What biaxial strain in the (001) plane puts the density of Zn2AsBr (P2) at 5.350 g/cm³? Within 0.010 g/cm³ is good enough. We try settings one by one with PBE+D3(BJ) in VASP. We can't pick any setting we like. We can run at -1.6, -0.8, 0, +0.8 and +1.6 %, and only there.

We start at 0 %. That gives 5.232 g/cm³. Right now we are too low. Here is the physics: stretching a crystal usually lowers its density. That points to -0.8 %. The result is 5.291 g/cm³. The straight line through the last two results reaches the target near -1.60 %. So next is -1.6 %, the closest we have. That gives 5.351 g/cm³. That is inside the tolerance. We end the search after three runs.